# The biaxial strain in the (001) plane at which IrMoO5 (Amm2) reaches a given volume per atom

At what biaxial strain in the (001) plane does the volume per atom of IrMoO5 (Amm2) come to 13.1 Å³, within 0.1 Å³? This is answered by calculations with PBEsol, carried out in VASP. The settings covered by the runs are -2.4, -1.2, 0, +1.2 and +2.4 %. No other settings can be checked with this data.

A first run is made at 0 %. It gives 12.9 Å³. The value so far is too low. Since stretching a crystal usually gives it more volume, the next run uses +2.4 %, which gives 13.4 Å³. A linear estimate from the last two runs gives about +1.0 %. The next run is therefore at +1.2 %, the nearest available setting, and the result is 13.2 Å³. That lies close enough to the target of 13.1 Å³, so no further runs are needed.